**Solution: choosing among films with (11-20) faces by surface energy**

Out of 9 films with (11-20) faces, we want the one with a surface energy of 0.87 J/m², within 0.05 J/m². Calculations use PET-MAD-S 1.6 in UPET 0.3.1 and treat one candidate at a time.

Earlier calculations give the mean nearest-neighbour distance of each candidate, as listed in the table below.

```
candidate          crystal structure   film  mean nearest-neighbour distance (Å)
InN(11-20)                  wurtzite  3.5 Å                                2.049
NaYF4(11-20)                    R-3m  5.9 Å                                2.193
CdSnBiSb(11-20)                  R3m  7.0 Å                                2.831
IrRu(11-20)                     R-3m  6.7 Å                                2.574
WN(11-20)                   wurtzite  7.2 Å                                1.966
GaP(11-20)                  wurtzite  5.8 Å                                2.323
CaCd2As2(11-20)                P-3m1  6.7 Å                                2.732
Cd3HgTe3Se(11-20)                R3m  6.8 Å                                2.733
PtTe(11-20)                     R-3m  4.0 Å                                2.506
```

Previous results for films with (11-20) faces indicate that the surface energy is mostly lower when the mean nearest-neighbour distance is larger. That helps us choose among the candidates.

Starting with Cd3HgTe3Se(11-20), we find a surface energy of 0.29 J/m². The result is below target, so PtTe(11-20), with a smaller mean nearest-neighbour distance of 2.506 Å, is next. It gives 0.90 J/m². This crystal matches the target of 0.87 J/m², and the search ends after two runs.